Among 9 crystals of space group I4_1/amd that contain oxygen, which has an elastic constant C12 of 26 GPa, within 3 GPa? We calculate the elastic constant C12 for one candidate after another with MACE-MPA-0 in MACE. The formation energy of each candidate is known from earlier calculations and is listed below.

\begin{tabular}{lr}
\hline
candidate & formation energy (eV/atom) \\
\hline
YSbO4 & -2.40 \\
TaBO4 & -2.85 \\
TaGaO4 & -2.50 \\
LuTaO4 & -3.34 \\
ScSbO4 & -2.26 \\
HfSiO4 & -3.37 \\
ZrO2 & -3.51 \\
TaAlO4 & -3.00 \\
LaNO4 & -1.58 \\
\hline
\end{tabular}

Among crystals of space group I4_1/amd that contain oxygen, a higher formation energy mostly goes with a lower elastic constant C12, according to earlier results. The search uses this rule. For LuTaO4, the first candidate, the calculation gives 101 GPa. The value exceeds the target, so the choice moves to a higher formation energy. ScSbO4 (-2.26 eV/atom) gives 87 GPa. The result exceeds the target. We therefore choose LaNO4, whose formation energy is higher (-1.58 eV/atom), and obtain 29 GPa. The search therefore ends with this crystal.